For VMnB4 (Pmmm), we look for the biaxial strain in the (100) plane that brings the maximum atomic spin moment to 1.562 μB, within 0.010 μB. The runs are done with PBE in VASP. Runs can only be done at -2.4, -1.2, 0, +1.2 and +2.4 %. Nothing in between is available.

At 0 %, the first calculation yields 1.708 μB. The first value lies above the target. Which way to move is not yet known, so a second run follows at -2.4 %, with 1.569 μB. That is close enough to the target of 1.562 μB, so the search stops here after two runs.